Crystals that contain molybdenum selected by formation energy

Which of 13 crystals that contain molybdenum has a formation energy of 0.733 eV/atom, to within 0.050 eV/atom? The formation energy is obtained candidate by candidate from MACE-MPA-0 calculations in MACE. The table below lists the mean nearest-neighbour distance of each candidate, taken from earlier calculations.

```
candidate  structure  mean nearest-neighbour distance (Å)
Ta2MoN3          R32                               2.2106
TiMo3C4        P-6m2                               2.1823
W3Mo2Si10       Fmmm                               2.6079
AlNiWMo        F-43m                               2.6340
MnMoSi2         P2_1                               2.4028
MoPb2         P6_222                               2.9882
VMoN2           Pmma                               2.1163
MoAs         WC type                               2.5377
TiTaMo2         Cmm2                               2.6935
MnMoGe2         P2_1                               2.4910
RhIrMo6         Pm-3                               2.5475
Ag4Mo           I4/m                               2.8924
Co2RuMo       P4/mmm                               2.5985
```

The choice of candidates rests on a trend seen in earlier results for crystals that contain molybdenum, where a larger mean nearest-neighbour distance mostly comes with a higher formation energy.

1. The initial calculation, for AlNiWMo, yields -0.009 eV/atom.
2. A result below the target calls for a crystal with a larger mean nearest-neighbour distance. The next candidate, MoPb2 (2.9882 Å), gives 0.749 eV/atom.

The result matches the target of 0.733 eV/atom within the tolerance, so this is the crystal that was looked for.